Using the unnamed code with r2SCAN, the search determines the pressure at which the mean nearest-neighbour distance of BaZrSeO2 (P4/mmm) equals 2.385 Å, within a tolerance of 0.005 Å. Runs are possible only at the following settings: 0, 2.5, 5 and 10 GPa.

A first calculation at 10 GPa yields 2.370 Å. The latest result is too low. The next setting is taken from the side indicated by the fact that pressure usually brings the atoms closer together, so the search proceeds to 5 GPa, where the value is 2.397 Å. The search ends without a setting that satisfies the tolerance. Its best result comes from 5 GPa, at 2.397 Å. Since the target of 2.385 Å falls between the values for the adjacent settings 5 GPa and 10 GPa, a linear estimate between them puts the matching setting near 7.2 GPa.